Here's the question. We have 10 crystals of space group I-4m2. Which one has a minimum optical phonon frequency of 16.6 cm⁻¹, within 3.0 cm⁻¹? We calculate the minimum optical phonon frequency with PBEsol in SIESTA, one candidate at a time.

We already know the bulk modulus of each candidate from earlier calculations. Here they are.

```
candidate	bulk modulus (GPa)
NiCu2Ag	166.48
In5Sb3As2	46.65
Si9Sn	85.92
Mg2Cd3TeS4	53.70
Zn2Cd3TeS4	63.54
Al3As2P	75.13
In3As2P	59.56
Mg3Hg2Te5	37.16
In2BSb3	54.40
Sn4Pb	39.19
```

Earlier results for crystals of space group I-4m2 show a pattern. Those with a higher bulk modulus mostly have a higher minimum optical phonon frequency. We use that to pick the next candidate. Let's begin with In5Sb3As2. We get 32.7 cm⁻¹. Above target. Next is Mg3Hg2Te5, whose bulk modulus is lower, at 37.16 GPa. We get 18.2 cm⁻¹. That is close enough to 16.6 cm⁻¹. We are done after two runs.